## Locating the biaxial strain in the (0001) plane that yields a desired density for LaYAl2O6 (R32)

At which biaxial strain in the (0001) plane does the density of LaYAl2O6 (R32) reach 5.844 g/cm³, within 0.006 g/cm³? We answer this with SevenNet-0 calculations in SevenNet 0.13.0. The accessible settings are restricted to -1.5, -1, -0.5 and 0 %.

The first run, at 0 %, gives 5.807 g/cm³. The value obtained so far is too low. It is known that stretching a crystal usually lowers its density, so the search moves to −1 % and obtains 5.889 g/cm³. Drawing a straight line through the last two results points to about −0.45 %. The run at −0.5 %, closest to this, gives 5.848 g/cm³. The result is close enough to the target of 5.844 g/cm³, so no further runs are needed.